For Cd4Hg2Se5S (P3m1), the biaxial strain in the (11-20) plane is sought at which the mean nearest-neighbour distance comes to 2.6387 Å, with a tolerance of 0.0010 Å. Each run is a PBE+D3(BJ) calculation in VASP. Calculations are available only at -0.8, 0, +0.8 and +1.6 %.

The search starts at +0.8 %, where the result is 2.6360 Å. So far the value is too low. It is known that stretching a crystal usually moves its atoms apart. The next run accordingly used +1.6 % and obtained 2.6416 Å. The neighbouring settings +0.8 % and +1.6 % give results on either side of 2.6387 Å, both outside the tolerance. No setting in the search satisfies it. The best available is +0.8 %, with 2.6360 Å, while a linear estimate puts the target at about +1.19 %.